Using SevenNet-0 in SevenNet 0.13.0, we look for the strain along [001] under uniaxial stress at which the transverse strain of Sn2SeS (Pmm2) comes to 0.520 %, with a tolerance of 0.050 %. Only the settings -1.5, -0.75, +0.75 and +1.5 % are open to us for calculations.

At +0.75 %, our first run yields -0.268 %.

So far the result is too low. We know that a crystal that is stretched in one direction usually shrinks across it. This points to -1.5 %, which yields 0.535 %. Since the value is within the tolerance, the search ends.